Finding the right pressure for a target density in Al3Ga5As8 (Cm)

At which pressure does the density of Al3Ga5As8 (Cm) come to 4.58 g/cm³, within 0.03 g/cm³? I tried to answer this with PET-OMat-S calculations in UPET 0.3.1. Only the following settings could be computed: 0, 2, 4 and 8 GPa.

I started at 0 GPa and got 4.50 g/cm³. So far the value was too low. It is well established that pressure raises the density, so the next setting to try was 2 GPa, and it gave 4.64 g/cm³. No available setting meets the target of 4.58 g/cm³ within the tolerance. It sits between the results for 0 GPa and 2 GPa, which are neighbours, and the nearer one is 2 GPa at 4.64 g/cm³. Interpolating linearly between the two puts the target at about 1.1 GPa.